Choice of biaxial strain in the (0001) plane for a target in-plane stress in CuCl (wurtzite)

The question is which biaxial strain in the (0001) plane gives CuCl (wurtzite) an in-plane stress of −0.56 GPa, allowing a deviation of 0.06 GPa. I answer it with SIESTA, at the PW91 level. The available settings are limited to -1, -0.5, +0.5 and +1 %. No other settings can be run.

The run at −0.5 % comes first and gives −0.28 GPa. I next try −1 %, because the current value is too high and more stretching needs more tensile stress. The run gives −0.55 GPa. This result lies close enough to −0.56 GPa, and the search ends after two runs.